The thickness of a film with (110) faces required for a chosen minimum direct gap in Ga2GeTe (I-42d)

The minimum direct gap of Ga2GeTe (I-42d) depends on the thickness of a film with (110) faces. We seek the setting that gives 1.26 eV, within 0.03 eV, using calculations with r2SCAN+rVV10 in the unnamed plane-wave code. It should be mentioned that the crystal structures had been relaxed with HSE06 before these values were calculated. The admissible settings for a run are 4.2, 8.4, 12.6 and 16.8 Å. No other values can be treated.

We begin at 12.6 Å, which yields 0.97 eV. Because the value is too low and its dependence on the setting is not yet known, a second run follows at 4.2 Å. It gives 1.47 eV. The runs at 4.2 Å and 12.6 Å bracket the target. A calculation at 8.4 Å, between these two, gives 1.24 eV. This lies within the tolerance of the target, and the search ends here after three runs.

For reference, the table below lists every run described above, in the order in which it was made.

```json
[
  {"thickness (Å)": 12.6, "minimum direct gap (eV)": 0.97},
  {"thickness (Å)": 4.2, "minimum direct gap (eV)": 1.47},
  {"thickness (Å)": 8.4, "minimum direct gap (eV)": 1.24}
]
```